This search runs through 12 crystals that contain iodine one by one. It stops at a band gap of 2.866 eV, within 0.100 eV. All calculations use LDA in the unnamed code. The table lists the formation energy for each candidate. The values come from earlier calculations.

| candidate | formation energy (eV/atom) |
|---|---|
| Hg2AsI (R3m) | -0.1681 |
| Ga2IN (P-6m2) | -0.1507 |
| La2I3Cl3 (Amm2) | -2.2630 |
| Ba4ICl7 (Pm) | -2.7431 |
| Cs2TiIBrCl4 (I4mm) | -1.9474 |
| Cu2Ag2PI (P4mm) | 0.0140 |
| Cs2Pb2IBr2Cl3 (Pmm2) | -1.5343 |
| LaYI2O2 (Imma) | -3.1372 |
| Cs2GeI5Br (I4mm) | -1.2124 |
| Pb4ICl7 (Pm) | -1.2844 |
| Ba4I7Cl (Pm) | -2.2794 |
| Cs2ZrI5Br (I4mm) | -1.6850 |

Among crystals that contain iodine, a higher formation energy mostly goes with a smaller band gap. Earlier results show this. The choice of candidate follows it.

Candidate one is Cs2Pb2IBr2Cl3. Result: 1.400 eV. Too low. Ba4ICl7, with a lower formation energy of -2.7431 eV/atom, comes next. It yields 3.891 eV. Linear estimate for the formation energy: about -2.2457 eV/atom. Nearest remaining candidate: La2I3Cl3, at -2.2630 eV/atom. Result: 1.727 eV. A straight line through the last two results puts the target at a formation energy of about -2.5157 eV/atom. Of the remaining candidates, Ba4I7Cl comes nearest, at -2.2794 eV/atom. It gives 2.882 eV. This crystal fits the requirement. No further candidates are needed.